The task is to find the biaxial strain in the (010) plane that gives WMoO6 (Pmm2) an in-plane stress of 4.9 GPa. The result may differ from the target by 0.6 GPa. Each run uses PET-OMat-S in UPET 0.3.1. Runs can be carried out at -2, -1, +1 and +2 % and at no other settings.

At +2 %, the first run gives 6.5 GPa. The last value was too high. It is known that more stretching needs more tensile stress. We therefore try +1 %. With this setting the result is 3.6 GPa. Between +1 % and +2 % the result passes the target of 4.9 GPa. Neither of these neighbouring settings lands within the tolerance. There is no further setting between them. The closest is +1 %, giving 3.6 GPa. Linear interpolation places the target at about +1.4 %.